### YSc2In2N5 (R3m): adjusting strain along [0001] under uniaxial stress to reach a set volume per atom

We looked for the strain along [0001] under uniaxial stress at which YSc2In2N5 (R3m) has a volume per atom of 12.598 Å³, to within 0.010 Å³, using r2SCAN in VASP 6.6.1. The possible settings were 0, +0.75, +1.5 and +2.25 %, and runs were restricted to these.

The search began at +0.75 %. The result was 12.630 Å³. Because stretching a crystal usually gives it more volume and the last result was too high, the next setting followed directly: 0 %. Its run gave 12.573 Å³. Neither 0 % nor +0.75 % gave a result within the tolerance, although 12.598 Å³ lay between their results and no setting exists between them. The nearer one was 0 %, at 12.573 Å³. Interpolating linearly gave roughly +0.33 % for the target.